The task is to determine the pressure at which the minimum direct gap of AgCl (rock salt) reaches 3.491 eV, within 0.020 eV. This is addressed by calculations with PBE+D3(BJ) in SIESTA. Only the following settings can be evaluated: 0, 2, 4 and 6 GPa.

The starting point is 0 GPa. The result there is 3.265 eV. The first run, at the extreme setting, fell short of the target. The search is thus confined to one side, and the next run, at 2 GPa, gives 3.362 eV. Drawing a straight line through the two most recent results gives an estimate of about 4.7 GPa. At 4 GPa, the nearest setting available, the value is 3.483 eV. This meets the tolerance, and the search is complete after three runs.